## Finding a crystal with a set change in volume per atom among platinum-doped crystals

Among 10 platinum-doped crystals, we look for one with a change in volume per atom of -0.59 %, to within 0.10 %. Calculations use PBE in the unnamed code, one candidate per run.

The candidates and their distance to the site's neighbours, as found in earlier calculations, are these:

| candidate | crystal structure | defect | mean distance to neighbours (Å) |
|---|---|---|---|
| Al4CuRu | P4/nmm | Pt-doped, cell of 24 atoms | 2.577 |
| FeRuBi2O6 | R3 | Pt-doped, cell of 40 atoms | 2.063 |
| FeNi3 | I4/mmm | Pt-doped, cell of 32 atoms | 2.560 |
| LaCu2Si2 | I4/mmm | Pt-doped, cell of 25 atoms | 2.456 |
| GdPd2P2 | I4/mmm | Pt-doped, cell of 25 atoms | 2.470 |
| Cu8Ag3AuSn4 | Cm | Pt-doped, cell of 32 atoms | 2.816 |
| Os | hcp | Pt-doped, cell of 36 atoms | 2.751 |
| CoNiSi3Ge | R3m | Pt-doped, cell of 24 atoms | 2.490 |
| Co3RuSi4 | R3 | Pt-doped, cell of 32 atoms | 2.663 |
| NiPdSi | P-62m | Pt-doped, cell of 27 atoms | 2.417 |

For platinum-doped crystals, earlier results show that the change in volume per atom is mostly smaller where the distance to the site's neighbours is larger. We let this guide the search. Candidate one: Pt-doped NiPdSi. Result: 1.87 %. The last value is too high. A larger distance to the site's neighbours points to Pt-doped Os, at 2.751 Å, which gives 0.21 %. A linear estimate based on the last two results gives a distance to the site's neighbours of about 2.912 Å. The closest remaining candidate, Pt-doped Cu8Ag3AuSn4 with 2.816 Å, gives -0.72 %. The search comes up empty this time. Every result so far, together with the rule we followed, points to a distance to the site's neighbours between 2.751 Å and 2.816 Å for the wanted crystal. Yet no untried candidate has a value in that window. Pt-doped Cu8Ag3AuSn4 came closest, with -0.72 %.